# Selecting a crystal from crystals of space group I4/mmm by its effective electron mass

The task is to identify, among 11 crystals of space group I4/mmm, a crystal whose effective electron mass equals 0.485 mₑ within 0.090 mₑ. Calculations are performed with AM05 in SIESTA 5.4.2 for one candidate at a time. Earlier calculations provide the band gap for every candidate, and these values are collected in the table below.

```json
[
  {"candidate": "Pb5Te4S", "band gap (eV)": 0.5},
  {"candidate": "Ag2SnBr4Cl2", "band gap (eV)": 1.1},
  {"candidate": "Li2CN2", "band gap (eV)": 3.9},
  {"candidate": "Li2GeN2", "band gap (eV)": 1.2},
  {"candidate": "Sc2SeO2", "band gap (eV)": 1.2},
  {"candidate": "Rb2HgF4", "band gap (eV)": 2.2},
  {"candidate": "Na2NiO2", "band gap (eV)": 0.7},
  {"candidate": "Cs4RbCa2As3", "band gap (eV)": 0.4},
  {"candidate": "SrCu2S2", "band gap (eV)": 1.0},
  {"candidate": "Li2SiN2", "band gap (eV)": 0.9},
  {"candidate": "Ba3Sn2O7", "band gap (eV)": 1.5}
]
```

Among crystals of space group I4/mmm, a larger band gap has in earlier results mostly gone together with a larger effective electron mass. The search uses this to decide which candidate to try.

For Pb5Te4S, with which the search opens, the result is 0.178 mₑ.

Since the result lies below the target, we turn to a crystal with a larger band gap, namely Li2SiN2 at 0.9 eV. It gives 0.364 mₑ.

To raise the value toward the target, a crystal with a larger band gap is chosen next: SrCu2S2, at 1.0 eV, which gives 0.261 mₑ.

The result for SrCu2S2 moved away from the target, contrary to the rule of thumb, so the band gap is evidently not the only factor. The search continues nonetheless. Because the last result is too low, we move to Li2GeN2, whose band gap of 1.2 eV is larger. The calculation yields 0.462 mₑ.

This crystal thus meets the target within the tolerance, which concludes the search after four runs.